### Finding the pressure that gives MoSi2 (I4/mmm) a chosen Drude plasma energy

Which pressure yields a Drude plasma energy of 2.499 eV (within 0.009 eV) for MoSi2 (I4/mmm)? We answer with PBEsol calculations in the unnamed code. The set of possible settings consists of 0, 3, 6 and 12 GPa and nothing in between.

At 3 GPa, the first calculation yields 2.452 eV. The value is too low. A single run cannot show the direction, so a second run at 12 GPa follows and gives 2.584 eV. The linear estimate from the last two runs points to about 6.2 GPa. We run at 6 GPa, the closest available setting, and obtain 2.499 eV. This matches the target 2.499 eV within the tolerance, so no further run is needed. The search uses three runs.

The table lists every run described above, in the order in which we make them.

| pressure (GPa) | Drude plasma energy (eV) |
|---|---|
| 3 | 2.452 |
| 12 | 2.584 |
| 6 | 2.499 |